The biaxial strain in the (001) plane is varied until the minimum direct gap of TiO2 (C2/m) lies within 0.01 eV of 2.88 eV. The minimum direct gap is obtained with PBE in Quantum ESPRESSO 7.5. Only the settings -1.6, -0.8, 0, +0.8 and +1.6 % are available for calculation.

The first run, at 0 %, gives 2.94 eV.

Too high a value results. A second run at −1.6 % is made to find the direction and gives 3.06 eV.

A straight line through the last two runs reaches the target at about +0.80 %. The nearest available setting is +0.8 %, which gives 2.88 eV.

This result matches the target of 2.88 eV within the tolerance. The search ends here, after three runs.